For Si3C (P3m1), the biaxial strain in the (0001) plane giving a density of 2.574 g/cm³, within 0.008 g/cm³, was sought. The runs used PBE in VASP. Runs were available for -1.2, 0, +1.2 and +2.4 %, and only for these.

A first run was made at 0 %. It gave 2.677 g/cm³. +2.4 % was run next and gave 2.573 g/cm³. It lay on the side indicated by physics, since stretching a crystal usually lowers its density and the value so far had been too high. With this the target of 2.574 g/cm³ was met within the tolerance, and the search stopped. Interpolation between the runs put exactly 2.574 g/cm³ at about +2.38 %.